## Strain along [001] under uniaxial stress as a means to set the volume per atom of Fe2Ni3Pt3 (P4mm)

The aim here is to find the strain along [001] under uniaxial stress that gives Fe2Ni3Pt3 (P4mm) a volume per atom of 12.227 Å³, within 0.004 Å³. All runs use EAM, in LAMMPS. Runs are available only at -2, -1, 0, +1 and +2 %.

Starting at 0 %, the value is 12.207 Å³. The result so far is too low. Since stretching a crystal usually gives it more volume, the next setting is +2 %. It gives 12.246 Å³. A straight line through the last two runs reaches the target at about +1.0 %. The nearest setting available is +1 %. It gives 12.227 Å³. That is within the tolerance, so no further run is needed.

All runs described above are collected in the following table. They appear in the order of calculation.

```
strain (%),volume per atom (Å³)
0,12.207
2,12.246
1,12.227
```